Among 13 crystals that contain tungsten, one with a formation energy of -0.44 eV/atom within 0.07 eV/atom is sought. LDA calculations in VASP treat one candidate at a time.

Candidates listed with their known mean atomic mass:

```
candidate,structure,mean atomic mass (u)
W2F5,C2/c,66
Cs4WTeO6,P3,78
WSi2,I4/mmm,80
AlW,Cmme,105
IrWS,Pmn2_1,136
TaW5N6,C2/m,99
WSeO6,P6/mmm,45
Pt2WMo,P4/mmm,167
RuWSi4,C2/m,66
TiW2,CdI2 type,139
Ti2W2SiGe,P4mm,94
Nb2W2Mo,C2/m,130
ZrW3Si5,Cm,87
```

Earlier results for crystals that contain tungsten show that those with a higher mean atomic mass mostly have a higher formation energy. This trend guides the choice of candidates, and it applies only to crystals that contain tungsten. The search begins with IrWS, whose formation energy comes out at 0.05 eV/atom. Above target, so a lower mean atomic mass is needed. AlW, at 105 u, gives 0.08 eV/atom. AlW goes against the expected trend and lands further from the target. The mean atomic mass alone does not decide, and the search goes on. The next candidate, WSi2, has a lower mean atomic mass of 80 u and gives -0.43 eV/atom. This matches the target of -0.44 eV/atom within the tolerance, so the crystal is the one looked for.